Target: a mean nearest-neighbour distance of 2.6577 Å for GaMo4Te8 (F-43m), within 0.0009 Å. The biaxial strain in the (001) plane is varied in PET-OMat-S runs with UPET. Settings are limited to -1, 0, +1 and +2 %.

A first run at 0 % yields 2.6528 Å. The current result is too low. This points to +2 %, because stretching a crystal usually moves its atoms apart, and the run at +2 % gives 2.6625 Å. A straight line through the last two runs reaches the target at about +1.0 %. The nearest available setting, +1 %, gives 2.6577 Å. The target, 2.6577 Å, is reached within tolerance, so the search ends here after three runs.